Adjusting biaxial strain in the (10-10) plane to reach a chosen minimum direct gap in K3CO3F (R-3c)

Calculations with LDA in SIESTA were used to find the biaxial strain in the (10-10) plane that brought the minimum direct gap of K3CO3F (R-3c) to 3.59 eV, within 0.01 eV. The calculations started from structures already relaxed with PBE. Only the settings -2, -1, 0, +1 and +2 % were available for runs.

The series began at 0 %, with a result of 3.55 eV.

Too low. With only one point the direction was not known, so a second run followed at −1 %, giving 3.61 eV. Neither −1 % nor 0 % gave a result within the tolerance, although the target of 3.59 eV fell between them and no setting lay between the two. The nearest result was 3.61 eV, from −1 %. Interpolating linearly between them gave an estimate of about −0.7 %.